## How to find the thickness of a film with (001) faces that gives HfGe2 (Cmcm) a wanted density of states near the Fermi level

Using PBEsol in GPAW 26.7.0, we calculate the density of states near the Fermi level of HfGe2 (Cmcm) at several settings of the thickness of a film with (001) faces, looking for the one that gives 0.481 states/eV per atom within 0.020 states/eV per atom. Runs are available at 3.8, 5.6, 7.5 and 9.4 Å and at no other settings.

We start at 3.8 Å and get 0.809 states/eV per atom. The value from the first run, made at the end of the range, is too high. The remaining settings all lie on one side, so 7.5 Å comes next. It yields 0.364 states/eV per atom. Since 3.8 Å and 7.5 Å bracket the target, the next run goes in between, at 5.6 Å. The result is 0.478 states/eV per atom. This lies within the tolerance, so we are done.